We screen 13 crystals of space group P3m1 that contain carbon for an elastic constant C12 of 58.3 GPa, allowing 4.0 GPa, with sequential MACE-MPA-0 calculations in MACE 0.3.16. Earlier calculations provide the formation energy of each candidate, listed in the following table.

```
candidate    formation energy (eV/atom)
Ti2NiCN2                          -0.80
Si7GeC8                           -0.18
Si7SnC8                           -0.09
Ta2Si3C5                          -0.10
HfTaC                             -0.66
HfSi3Ge2C2                         0.03
VMoSiC                            -0.21
RuMoSiC                           -0.09
HfW5CN5                           -0.32
Ti4W3MoC4N4                       -0.62
Si7PbC8                            0.01
HfTaNbC3                          -0.77
Si20SnC3                           0.22
```

The choice of candidates follows a trend seen in earlier results for crystals of space group P3m1 that contain carbon. In these, a higher formation energy usually comes with a lower elastic constant C12.

Our first calculation, for RuMoSiC, gives 149.5 GPa. The result lies above the target, which points to Si20SnC3 with its higher formation energy of 0.22 eV/atom. It yields 58.7 GPa. The crystal thus meets the target of 58.3 GPa, and no further candidate is needed.